We searched 12 crystals of space group I4/mmm for a volume per atom of 18.2 Å³ within 0.6 Å³, calculating one candidate at a time with PBEsol in VASP. Known values of the mean atomic mass for the candidates:

| candidate | mean atomic mass (u) |
|---|---|
| K2NiF4 | 30.4 |
| Fe4Co4N | 52.6 |
| K3W2Br10O | 81.3 |
| Co4Rh | 67.7 |
| HfAu2 | 190.8 |
| ZrNi2Si2 | 53.0 |
| SrLa2Cu2O6 | 53.5 |
| Ba3SeO2 | 87.2 |
| Zn2Au | 109.2 |
| CoNi2Sn6 | 98.7 |
| Nb3Ni4 | 73.4 |
| Zr2Nb3N5 | 53.1 |

Following earlier results for crystals of space group I4/mmm, in which a higher mean atomic mass mostly came with a larger volume per atom, the choice is made accordingly. The search begins with Zn2Au, at 15.0 Å³. Too low. Next is HfAu2, with the higher mean atomic mass of 190.8 u, giving 17.9 Å³. That matches 18.2 Å³ within tolerance, and this crystal is the one looked for, found after two runs.